For PdTe2 (CdI2 type), we ask which pressure gives a mean nearest-neighbour distance of 2.712 Å, with a tolerance of 0.002 Å, and answer it with r2SCAN runs in VASP. Runs can be performed at 0, 1.5, 3 and 6 GPa, but not at any intermediate setting.

We start at 0 GPa, which gives 2.720 Å. Because pressure usually brings the atoms closer together, a value that is too high points toward 1.5 GPa. That run gives 2.711 Å. The result falls within the tolerance, and no further runs are needed.